To find which of 9 crystals of space group P6/mmm that contain tantalum reaches a volume per atom of 17.861 Å³ (within 0.300 Å³), candidates were run one by one with PET-OMAD-S in UPET 0.3.1. Already available for all candidates is the mean atomic mass, shown below.

```
candidate  mean atomic mass (u)
TaMo2B6                    48.6
Hf3TaB8                    66.9
TaB2                       67.5
TaSi2                      79.0
TaAl2                      78.3
TaC2                       68.3
Ta                        180.9
HfTa3B8                    67.3
TaGa2                     106.8
```

As earlier results for crystals of space group P6/mmm that contain tantalum show, a higher mean atomic mass usually means a larger volume per atom. Candidates are chosen with this in mind.

First up is TaMo2B6, at 8.751 Å³. Next, TaGa2, picked for its higher mean atomic mass of 106.8 u because the last value was too low. It returns 15.669 Å³. The value is below target. A higher mean atomic mass should help, so Ta (mean atomic mass 180.9 u) was run next and gives 17.974 Å³. The crystal meets the requirement, so no further candidates are checked. Total: three runs.